**Finding the strain along [010] under uniaxial stress that gives AlGaAsP (Pmm2) a target minimum direct gap**

Runs with LDA in Elk 10.4.9 are used to find the strain along [010] under uniaxial stress at which the minimum direct gap of AlGaAsP (Pmm2) equals 1.152 eV within 0.010 eV. A relaxation with PBEsol preceded these calculations and fixed the structures. Calculations are available only at the following settings: -2.4, -1.6, -0.8 and 0 %.

The first run, at 0 %, gives 1.277 eV. Starting at an extreme setting gave a value above the target. The remaining candidates therefore all lie on one side, and -0.8 % is tried next. The result is 1.223 eV. The last two runs, joined by a straight line, point to about -1.85 %. The run at -1.6 %, the nearest setting, gives 1.155 eV. After three runs, the setting -1.6 % gives 1.155 eV and meets the target of 1.152 eV.